At which biaxial strain in the plane normal to [001] does the energy above the undeformed crystal of ScAl3 (Cu3Au type) reach 13 meV/atom, within 1 meV/atom? I ran PBE calculations in the unnamed plane-wave code to find out. Calculations were possible at -3, -2.4, -1.8, -1.2 and -0.6 %, and at no other settings.

Run 1 at -0.6 % comes out at 1 meV/atom. The energy rises as the crystal is deformed further. Given that the value is too low, -1.8 % is the sensible next setting, and it gives 7 meV/atom. Good direction, too small a step. At -2.4 % the result is 13 meV/atom. That is within the tolerance, so the search stops here.